This entry searches for the biaxial strain in the (001) plane at which La2TeO2 (I4/mmm) has a minimum direct gap of 2.211 eV, within 0.002 eV. All runs use PBE in VASP. Runs are available only at -2, -1, 0, +1 and +2 %.

The search starts at −2 %. The result is 2.055 eV. The first run sat at an extreme setting and came out too low. That leaves settings on one side only. −1 % is next. It gives 2.120 eV. A linear estimate from the last two runs puts the target at about +0.4 %. The next run is at 0 %, the nearest setting. Result: 2.170 eV. A straight line through the two latest runs meets the target at about +0.8 %. At +1 %, the nearest setting, the run gives 2.205 eV. Right direction, but not far enough. So the next run is at +2 %. Result: 2.211 eV. This is within the tolerance. The search ends.